# Choosing from crystals of space group P3m1 on the basis of band gap

The task is to find, among 12 crystals of space group P3m1, one with a band gap of 0.6 eV to within 0.1 eV. Candidates are calculated one by one with HSE06@PBE in GPAW. Before these calculations, the structures were relaxed with PBE. The following table gives the known mean atomic mass of every candidate.

<table>
<tr><th>candidate</th><th>mean atomic mass (u)</th></tr>
<tr><td>KLiS2</td><td>28</td></tr>
<tr><td>CaZn3Cd2O6</td><td>46</td></tr>
<tr><td>MgZn5Hg2Te8</td><td>111</td></tr>
<tr><td>Si3Ge2C5</td><td>29</td></tr>
<tr><td>CaZnCdS3</td><td>52</td></tr>
<tr><td>CaZn2HgS4</td><td>62</td></tr>
<tr><td>MgGeSe2</td><td>64</td></tr>
<tr><td>MgSn2O3</td><td>52</td></tr>
<tr><td>Al6Sb2As3P</td><td>55</td></tr>
<tr><td>CsLiSO</td><td>47</td></tr>
<tr><td>NaLiAl2S4</td><td>27</td></tr>
<tr><td>BaSrCaMgSi2O8</td><td>34</td></tr>
</table>

Among crystals of space group P3m1, a higher mean atomic mass has mostly gone with a smaller band gap in earlier results, and the choice is guided by this.

1. Al6Sb2As3P is taken first. Its band gap is 1.0 eV.
2. With the result above the target, CaZn2HgS4 follows, having a mean atomic mass of 62 u, which is higher. Its result is 1.9 eV.
3. With CaZn2HgS4, the search moves away from the target despite the rule of thumb, indicating that more than the mean atomic mass matters. With the result above the target, MgGeSe2 follows, having a mean atomic mass of 64 u, which is higher. Its result is 0.6 eV.

This crystal meets the target within the tolerance and is the one sought, found after three runs.